Goal: find the thickness of a film with (111) faces that gives Ni (fcc) a density of states near the Fermi level of 1.707 states/eV per atom, to within 0.006 states/eV per atom. Method: PBEsol in Quantum ESPRESSO. The available settings are 6, 10, 14 and 18 Å. No other values can be run.

We start at 18 Å. The result is 1.680 states/eV per atom.

As the first run was made at an end of the range and fell short, there is just one direction left to explore. Trying 10 Å gives 1.710 states/eV per atom.

Close enough. The search stops after two runs.